### Screening crystals that contain potassium by their volume per atom

Here is our question. Which of 16 crystals that contain potassium has a volume per atom of 16.14 Å³, within 1.00 Å³? We calculate the volume per atom for one candidate at a time, using PBE in CP2K. Before starting, look at the mean atomic mass. The table gives it for all candidates.

```
candidate	mean atomic mass (u)
RbK2BiCl6 (Fm-3m)	58.5
KAgPbN2 (P-4m2)	76.4
KLiO (I4/mmm)	20.7
K2TaNbO6 (R3m)	44.8
KPH2 (P2_1/m)	18.0
K2InAuI6 (P4/mmm)	115.1
K2WBr3Cl3 (Fmm2)	67.6
K3NaCr2O8 (P-3m1)	26.6
KLaCl4 (R-3m)	53.3
K2WBr5Cl (I4mm)	77.4
K2TiF6 (P-3m1)	26.7
KSnF3 (cubic perovskite)	43.0
K2WBr6 (Fm-3m)	82.4
KLaZr2O6 (Pmm2)	45.6
Cs3KPt2C4 (P3m1)	87.6
K2ICl (P4/mmm)	60.1
```

Here is a useful pattern from earlier results. Among crystals that contain potassium, the volume per atom is mostly larger when the mean atomic mass is higher. This guides the search. Our first choice is KSnF3. For it we obtain 21.41 Å³. The target is lower than this. We move to a crystal with a lower mean atomic mass. That is K2TiF6, at 26.7 u. The result is 15.61 Å³. This crystal is the one we wanted. The search ends after two runs.